This search looks for a mean nearest-neighbour distance of 3.189 Å, within 0.050 Å, among 14 crystals that contain tin. Each candidate is calculated in turn with PET-OMAD-S in UPET.

The following table gives the known mean atomic mass for all candidates.

| candidate | mean atomic mass (u) |
|---|---|
| Cu3Sn (P-6m2) | 77.3 |
| LaYSn6 (Fm-3m) | 117.5 |
| CdSnBiAs (R3m) | 128.8 |
| SnS2 (Fd-3m) | 60.9 |
| CaSnO3 (cubic perovskite) | 41.4 |
| Ge9Sn (Imm2) | 77.2 |
| Cd2Sn2AsP3 (Cm) | 78.8 |
| Si3Sn2C5 (R3m) | 38.2 |
| Mg3ZnSn2O8 (R-3m) | 36.0 |
| Sn2Pb (antifluorite) | 148.2 |
| BaSn2PbO6 (P4/mmm) | 67.8 |
| CdAg5Sn2 (Pmm2) | 111.1 |
| Si2SnO6 (C2/c) | 30.1 |
| SiGe2Sn (Pmm2) | 73.0 |

Among crystals that contain tin, those with a higher mean atomic mass mostly have a larger mean nearest-neighbour distance, according to earlier results. The search uses this trend.

The search begins with CdAg5Sn2. Its mean nearest-neighbour distance is 2.929 Å. Since the value is below the target, we try CdSnBiAs, with a higher mean atomic mass of 128.8 u. This gives 2.687 Å. Contrary to the trend, CdSnBiAs takes us further from the target. This shows that the mean atomic mass does not decide everything. We continue. Since the value is below the target, we try Sn2Pb, with a higher mean atomic mass of 148.2 u. This gives 3.175 Å. It matches 3.189 Å within the tolerance. The search ends after three runs.